For KYSn2O6 (Amm2), the pressure is sought that yields a mean nearest-neighbour distance of 2.113 Å, with a tolerance of 0.002 Å. Answers are obtained from PBEsol calculations carried out with GPAW 26.7.0. In the present work, only the settings 0, 2.5, 5 and 7.5 GPa were accessible to calculation.

The first run, at 0 GPa, gives 2.127 Å. The current value is too high. As pressure usually brings the atoms closer together, the appropriate next setting is 2.5 GPa, for which the calculation returned 2.118 Å. A linear estimate based on the last two runs places the target near 3.9 GPa. The closest available setting is 5 GPa, which yields 2.110 Å. Although 2.5 GPa and 5 GPa are neighbouring settings whose results enclose the target of 2.113 Å, both remain outside the tolerance. The search therefore ends without a match. The closest result, 2.110 Å, belongs to 5 GPa, and interpolation suggests that the target would be reached at about 4.1 GPa.

All runs described above are collected in the table below, in chronological order.

```
pressure (GPa)  mean nearest-neighbour distance (Å)
0                                             2.127
2.5                                           2.118
5                                             2.110
```